This page records a search for the strain along [010] under uniaxial stress that brings the volume per atom of WMo (C2/m) to 15.590 Å³ (tolerance 0.006 Å³), using PBEsol in GPAW. Runs are possible at 0, +0.5, +1 and +1.5 % and at no other settings.

I started at +0.5 %, which gives 15.541 Å³. The result so far is too low. Since stretching a crystal usually gives it more volume, I moved to +1.5 %, which gives 15.605 Å³. The runs at +0.5 % and +1.5 % bracket the target. At +1 %, which lies between them, the result is 15.573 Å³. Result of the search: no setting fits. 15.590 Å³ falls between the results for the neighbouring settings +1 % and +1.5 %, outside the tolerance of both. Closest is +1.5 % (15.605 Å³). A straight line through the two results crosses the target at about +1.27 %.